This search covers 10 films that contain potassium and looks for an ionisation energy of 7.14 eV within 0.20 eV, using PBE as implemented in VASP for one candidate after another.

Earlier calculations give the band gap for each candidate, as listed below.

```
candidate	crystal structure	film	band gap (eV)
K2SnTe3(001)	Cmce	4.4 Å	1.5
KYS2(11-20)	R-3m	10.1 Å	2.0
K3P(0001)	P6_3/mmc	15.2 Å	0.2
KYF4(11-20)	R-3m	4.0 Å	6.5
K4NaCl5(11-20)	R-3m	6.6 Å	4.1
CsKO(11-20)	–	8 Å, K at the surface	0.4
K2SiF6(110)	Fm-3m	8.8 Å	6.6
K5BrCl4(11-20)	R-3m	6.8 Å	3.8
K2PtBr6(111)	Fm-3m	12.2 Å	1.4
KAg3Se2(110)	C2/m	4.2 Å	2.1
```

A useful guide for films that contain potassium: in earlier results, a larger band gap mostly came with a higher ionisation energy. We choose candidates with this in mind. The first candidate is KAg3Se2(110). Its ionisation energy comes out as 4.75 eV. That is too low, so next we take a crystal with a larger band gap: K4NaCl5(11-20), whose band gap is 4.1 eV. It gives 5.71 eV. Too low. The next candidate is KYF4(11-20), with a larger band gap of 6.5 eV, and it gives 7.85 eV. No crystal was found in this search. The rule we followed, read together with the values calculated so far, puts the band gap of the wanted crystal between 4.1 eV and 6.5 eV. We have no untried candidate in that interval, so the search stops. Of everything computed, KYF4(11-20) came nearest, with 7.85 eV.